In this example we search 10 crystals that contain scandium for one with a formation energy of −1.936 eV/atom, within 0.100 eV/atom. Each candidate's formation energy is calculated in turn with PBEsol in the unnamed code.

For every candidate we already know the mean atomic mass, as shown in the following table.

```
candidate  structure  mean atomic mass (u)
ScGeBiTe4       Cmme                   120
ScNbO4          P2/c                    34
Sc4Al3N7        C2/m                    26
ScAgS2           R3m                    54
Sc2InN3        P-3m1                    41
LaScNb2O8         Cm                    41
ScSbO4         P-4m2                    38
ScZrHg6        P-6m2                   167
ScPS2           C2/c                    35
Sc2SeS          R-3m                    50
```

For crystals that contain scandium, earlier results suggest that the formation energy is mostly higher where the mean atomic mass is higher. This is our guide in choosing the next candidate.

The first candidate is ScNbO4. Its formation energy comes out as −3.155 eV/atom.

We are below the target, so we go to ScGeBiTe4, whose mean atomic mass is higher at 120 u. This gives −0.412 eV/atom.

The result is above the target, so the next candidate should have a lower mean atomic mass. We choose Sc2SeS, with 50 u, and get −1.872 eV/atom.

That falls within the tolerance, so the search among the crystals is complete.